## Finding the biaxial strain in the (100) plane at which In6Sb3As2P (Cm) reaches a target in-plane stress

For In6Sb3As2P (Cm), the biaxial strain in the (100) plane is sought at which the in-plane stress equals 0.4 GPa to within 0.1 GPa. The runs use PBE in GPAW. Calculations can be done at -1, -0.5, +0.5 and +1 % and at no other setting.

Starting at -0.5 %, the result is -0.3 GPa. It is known that more stretching needs more tensile stress. With the current value too low, the search continues at +0.5 %, which yields 0.4 GPa. The result lies close enough to 0.4 GPa, so the search stops after two runs.